Pb2TeSe (P4/mmm): finding the share of Pb replaced by Sn that gives the wanted lattice parameter a

At what share of Pb replaced by Sn does the lattice parameter a of Pb2TeSe (P4/mmm) come to 4.3460 Å within 0.0050 Å? I determined this with LDA calculations in GPAW. The available runs cover 0, 25, 50, 75 and 100 % and nothing in between.

Starting at 25 %, I obtain 4.3623 Å. The value is too high. With a single run I cannot tell the direction, so I make a second run at 75 %, which gives 4.3115 Å. By a linear estimate from the last two runs, the target lies near 41 %. I run the closest available setting, 50 %, and get 4.3429 Å. This result meets the target within the tolerance, and three runs were enough.